The question is which biaxial strain in the (001) plane brings the strain normal to the plane of CsCdCl3 (cubic perovskite) to -1.9 %, within 0.2 %. Calculations with PBE in VASP answer it. Runs are possible only at -3, -1.5, +1.5 and +3 %.

First setting: -1.5 %. Result: 1.1 %.

The value so far is too high. It is known that a crystal that is stretched in a plane usually gets thinner across it. This points to +3 %. The run there gave -1.9 %. This is within the tolerance. The search ends.